The aim is to identify, among 12 crystals of space group R3m that contain oxygen, a crystal whose band gap is 1.23 eV to within 0.10 eV. Candidates are calculated one after another with PBE using the unnamed code.

The mean atomic mass of each candidate is already known and is listed below.

| candidate | mean atomic mass (u) |
|---|---|
| AlZnInO4 | 38.7 |
| HfSiO4 | 45.1 |
| GaO2 | 33.9 |
| H3ClO | 10.9 |
| CsZnSbO3 | 61.3 |
| InGaZnO4 | 44.8 |
| K3TaO3 | 49.5 |
| Cd3O2 | 73.8 |
| SrO | 51.8 |
| Bi2Te2O | 137.8 |
| CaO | 28.0 |
| Ta2SiO3 | 73.0 |

Earlier results for crystals of space group R3m that contain oxygen show that those with a higher mean atomic mass mostly have a smaller band gap. This guides the choice of the next candidate.

The search starts with Ta2SiO3, which gives 0.00 eV. This result is too low. A crystal with a lower mean atomic mass is therefore next. This is K3TaO3, with a mean atomic mass of 49.5 u. It gives 1.19 eV. The result is close enough to 1.23 eV, so this is the crystal that was looked for. The search took two runs.